## Searching crystals of space group Pmn2_1 for a given formation energy

There are 11 candidates, all crystals of space group Pmn2_1. The goal is a formation energy of -0.70 eV/atom, with a tolerance of 0.02 eV/atom. Calculations use LDA in VASP, one crystal at a time.

The volume per atom of every candidate is known from earlier calculations. It is listed below.

| candidate | volume per atom (Å³) |
|---|---|
| PdPtSi2 | 14.6 |
| NiPdSn2 | 17.3 |
| IrWS | 16.9 |
| TaWCN | 10.4 |
| CoNiSiGe | 12.0 |
| CoRuSiGe | 12.8 |
| PdPtGe2 | 15.8 |
| PtIrSi2 | 14.3 |
| SiPbO4 | 10.5 |
| Ti2Ni2SiGe | 12.8 |
| Al2AsP | 21.3 |

The choice is guided by earlier results for crystals of space group Pmn2_1. There, a larger volume per atom usually means a higher formation energy. Al2AsP is calculated first. It gives -0.53 eV/atom. The result is too high. Next is NiPdSn2, with a smaller volume per atom (17.3 Å³). It gives -0.39 eV/atom. The result for NiPdSn2 moved away from the target. This goes against the rule of thumb. The volume per atom alone does not decide the outcome. Since the value is too high, the next candidate should have a smaller volume per atom. We take PdPtGe2 (15.8 Å³) and find -0.53 eV/atom. A straight line through the last two results puts the target at a volume per atom of about 14.0 Å³. Of the remaining candidates, PtIrSi2 comes nearest, at 14.3 Å³. It gives -0.79 eV/atom. The linear estimate calls for a volume per atom near 14.8 Å³. The closest remaining candidate is PdPtSi2, with 14.6 Å³. The result is -0.69 eV/atom. This crystal meets the target of -0.70 eV/atom. The search stops.